Among 11 crystals that contain gadolinium, we look for a maximum atomic spin moment of 6.93 μB, allowing 0.01 μB. Candidates are calculated one after another with PBE+U in VASP 6.6.1.

For each candidate, the volume per atom is already known from earlier calculations:

| candidate | volume per atom (Å³) |
|---|---|
| Gd3SiGe (Cmmm) | 25.0 |
| Gd4InIr (F-43m) | 27.8 |
| GdLuO3 (Pnma) | 13.9 |
| K3GdV2O8 (P-3m1) | 17.6 |
| Gd2Al5Ga2Ag (P4mm) | 20.3 |
| Gd3Mn2C6 (P6_3/m) | 13.2 |
| Ca12GdAl14 (C2/m) | 25.7 |
| Ca4GdAu2 (P-1) | 31.5 |
| Gd2Co2NiSi5 (C2/c) | 15.2 |
| Gd3Ga5Pt2Ge4 (Immm) | 19.5 |
| GdNiO3 (Pnma) | 11.3 |

For crystals that contain gadolinium, earlier results suggest that the maximum atomic spin moment is mostly larger where the volume per atom is larger, and the search follows this trend. The first candidate is Gd3SiGe, with a maximum atomic spin moment of 7.17 μB. To bring the value down, the search moves to a smaller volume per atom and takes GdNiO3 (11.3 Å³), which gives 6.85 μB. Fitting a straight line to the last two results gives a volume per atom near 14.7 Å³. Running Gd2Co2NiSi5, at 15.2 Å³, yields 6.89 μB. Drawing a straight line through the latest two results gives a volume per atom of about 19.1 Å³. We calculate Gd3Ga5Pt2Ge4 (19.5 Å³) and obtain 6.93 μB. This crystal fits the search, and no further candidates need to be checked.